A target band gap among crystals that contain nitrogen

The question is which of 10 crystals that contain nitrogen reaches a band gap of 0.6 eV, to within 0.1 eV. Each candidate is calculated in turn using WC in FLEUR MaX-R8.1. All structures used here had first been relaxed with PBE. The following table gives the known mean atomic mass of each candidate.

| candidate | mean atomic mass (u) |
|---|---|
| Zr8C7N (Fm-3m) | 51.74 |
| AlCu2IN2 (I-4m2) | 51.50 |
| AlGaPN (R3m) | 35.42 |
| Si3N4 (I-43d) | 20.04 |
| YSc4AlN6 (Cm) | 31.65 |
| YScAlN3 (Imm2) | 33.81 |
| Ta2NbN3 (Cm) | 82.80 |
| Y2Sc2InN5 (R3m) | 45.26 |
| Sc2AlInN4 (P3m1) | 35.97 |
| YSc2N3 (C2/m) | 36.81 |

Earlier results for crystals that contain nitrogen show that those with a higher mean atomic mass mostly have a smaller band gap. This was used to guide the choice of the next candidate. Starting with Si3N4, the calculated band gap is 3.9 eV. Because this is too high, we move to a higher mean atomic mass and calculate Zr8C7N, whose mean atomic mass is 51.74 u. This gives 0.0 eV. From a straight line through the last two results, the target should lie at a mean atomic mass of about 46.86 u. Y2Sc2InN5, at 45.26 u, is the nearest of those left and gives 0.6 eV. The search stopped here, since this crystal gives the required value within the tolerance.